# Which pressure gives S (P3_221) the band gap we want?

Calculations with revPBE+D3, run in SIESTA 5.4.2, are used here to find the pressure that brings the band gap of S (P3_221) to 1.145 eV within 0.030 eV. The calculations can only be run at a fixed set of settings: 0, 1.5, 3 and 4.5 GPa.

To begin with, a calculation at 0 GPa yields 1.663 eV. With the first run at a limit of the range and its value too high, the remaining candidates all lie on one side. Trying 3 GPa next gives 1.151 eV. With that, the target of 1.145 eV is met within the tolerance after two runs.